Using the pressure to bring the mean nearest-neighbour distance of Nb5C2N3 (R-3m) to a wanted value

Suppose we need Nb5C2N3 (R-3m) with a mean nearest-neighbour distance of 2.1779 Å, within 0.0008 Å. Which pressure achieves this? Calculations with PBEsol in SIESTA 5.4.2 will tell. Calculations are available only at the following settings: 0, 2, 4 and 8 GPa.

We begin at 0 GPa and obtain 2.1936 Å.

So far the result is too high. We know that pressure usually brings the atoms closer together. Following that, the next run uses 4 GPa and yields 2.1859 Å.

From a linear estimate based on the last two results, the target lies near 8.2 GPa. At 8 GPa, the closest setting, the result is 2.1784 Å.

With this result inside the tolerance, the search ends after three runs.